Choosing among crystals that contain rubidium by minimum direct gap

Using Quantum ESPRESSO with LDA, we calculate the minimum direct gap of 10 crystals that contain rubidium, one at a time, looking for a value of 2.519 eV within 0.090 eV. Structural relaxation was done beforehand, with PBEsol.

We already know the mean atomic mass of all the candidates. The values are listed below.

| candidate | mean atomic mass (u) |
|---|---|
| Rb2SiF6 (Fm-3m) | 34.8 |
| Rb2CaH4 (I4/mmm) | 30.7 |
| Rb4PdPtC4 (P-3m1) | 69.1 |
| RbH (rock salt) | 43.2 |
| RbScO2 (R-3m) | 40.6 |
| Rb2TaNbO6 (Pm) | 54.1 |
| RbAlO2 (Fd-3m) | 36.1 |
| RbLaO2 (R-3m) | 64.1 |
| Rb2Ti2Cu2PN3 (Fmm2) | 46.7 |
| RbScHf2O6 (P4/mmm) | 58.3 |

Previous work on crystals that contain rubidium shows that a higher mean atomic mass mostly comes with a smaller minimum direct gap, which gives us a sensible order in which to try the candidates. The search begins with RbScHf2O6, for which the result is 1.656 eV. To bring the value up, we pick a crystal with a lower mean atomic mass: Rb2TaNbO6, at 54.1 u. This gives 2.459 eV. This crystal meets the requirement, so no further candidates need to be checked.